For a set of 14 phosphorus-doped crystals, the task is to find one with a substitution energy of 1.6 eV, within 0.1 eV. Candidates are calculated one by one with MACE-MPA-0 in MACE. For each candidate, the change in volume per atom was already available from earlier calculations:

| candidate | crystal structure | defect | change in volume (%) |
|---|---|---|---|
| Hf4C3N | R-3m | P-doped, cell of 32 atoms | 2.2 |
| Si2Ge2SnC | P3m1 | P-doped, −2% biaxial strain in the (0001) plane, cell of 24 atoms | -0.6 |
| Cd3Hg3Se4S2 | P3m1 | P-doped, cell of 36 atoms | -0.8 |
| Zr4Al2CN | P-3m1 | P-doped, cell of 32 atoms | 2.1 |
| AlGa4Sb5 | Cm | P-doped, cell of 30 atoms | -2.5 |
| Y4HfN5 | I4/m | P-doped, cell of 30 atoms | 3.5 |
| GeO2 | P4_2/mnm | P-doped, cell of 24 atoms | 9.2 |
| RhIr3O8 | Cmmm | P-doped, cell of 24 atoms | 4.4 |
| ZrHf3Nb2N6 | P3m1 | P-doped, cell of 36 atoms | 2.1 |
| Zr2AlC | P6_3/mmc | P-doped, cell of 32 atoms | 2.1 |
| Mo3Sb7 | Im-3m | P-doped, cell of 40 atoms | -0.9 |
| Cd2HgTeS2 | P3m1 | P-doped, cell of 24 atoms | -0.3 |
| PtS | P4_2/mmc | P-doped, +1.5% biaxial strain in the (001) plane, cell of 32 atoms | 0.2 |
| ZnS | R3m | P-doped, cell of 40 atoms | 0.4 |

The choice was guided by earlier results for phosphorus-doped crystals, among which those with a larger change in volume per atom mostly also have a higher substitution energy.

P-doped AlGa4Sb5 is calculated first, with a result of -0.3 eV.

This is too low, so a crystal with a larger change in volume per atom is next: P-doped ZnS, whose change in volume per atom is 0.4 %. It gives 1.6 eV.

P-doped ZnS reaches the target with 1.6 eV, and the search stops after two runs.